Using PBE in the unnamed plane-wave code, the biaxial strain in the (100) plane is varied until the density of Mg6Zn2CN (P4/mmm) lies within 0.006 g/cm³ of 2.983 g/cm³. Runs are possible at -1.6, -0.8, 0, +0.8 and +1.6 % only, so the answer has to be one of these settings.

With the setting at 0 %, the first result is 3.049 g/cm³.
So far the result is too high, and because stretching a crystal usually lowers its density, the search moves to +0.8 %. There the calculation gives 3.017 g/cm³.
Drawing a straight line through the last two results puts the target at about +1.65 %. Of the available settings, +1.6 % is nearest, and it gives 2.984 g/cm³.
Here the target of 2.983 g/cm³ is met within the tolerance, after three runs in total.